**Searching crystals of space group P3m1 for a given estimated Vickers hardness**

Aim: among 13 crystals of space group P3m1, find one with an estimated Vickers hardness of 8.18 GPa, within 0.20 GPa. Candidates are calculated one by one with SevenNet-l3i5 in SevenNet 0.13.0. Each candidate has a known bulk modulus from earlier calculations. They are as follows.

```
candidate   bulk modulus (GPa)
AlGa4InP6                 68.7
Ga2SbAs                   44.3
Al6As5P                   68.5
GaInSb2                   34.6
Ga2InAs2P                 56.9
Al3AsP2                   80.6
AlGa2Sb2As                42.2
GaB2SbP2                  88.3
Si7Ge5                    82.0
In2SbP                    43.0
AlGa4InN6                162.9
Al2InAsP2                 61.9
SiGe2Sn3                  55.1
```

For crystals of space group P3m1, earlier results link a higher bulk modulus with a higher estimated Vickers hardness in most cases. That trend steers the choice of candidate.

Starting with SiGe2Sn3, the result is 2.49 GPa.

Too low. The next candidate should have a higher bulk modulus, so GaB2SbP2 (88.3 GPa) is tried. It gives 8.30 GPa.

This is the crystal that was looked for, so the search ends here.